A target shear modulus among crystals that contain arsenic

To find which of 9 crystals that contain arsenic has a shear modulus of 47.41 GPa within 0.70 GPa, we run r2SCAN calculations in the unnamed plane-wave code, one candidate at a time. Each candidate's volume per atom has been calculated before, and the values are gathered here.

| candidate | structure | volume per atom (Å³) |
|---|---|---|
| InAs | rock salt | 22.935 |
| Sr2Ca2As2O | Imm2 | 25.148 |
| Ga2InSbAs2 | P3m1 | 26.738 |
| In2AsP | P3m1 | 27.088 |
| AlGa4InAs3P3 | P1 | 22.369 |
| Li5HfAs2N | P4/mmm | 14.921 |
| Ga2SbAs | Pmc2_1 | 25.677 |
| Li2Zn2AsP | P-4m2 | 16.301 |
| Al2BiAs | P-4m2 | 27.198 |

Earlier results for crystals that contain arsenic show that those with a larger volume per atom mostly have a lower shear modulus, which helps guide the choice here.

Our first calculation, for Ga2InSbAs2, yields 34.00 GPa.

Too low, so a smaller volume per atom is called for. The next choice is Li2Zn2AsP, at 16.301 Å³, and it yields 51.76 GPa.

Too high, so a larger volume per atom is called for. The next choice is AlGa4InAs3P3, at 22.369 Å³, and it yields 46.97 GPa.

That settles it: this is the crystal the search set out to find.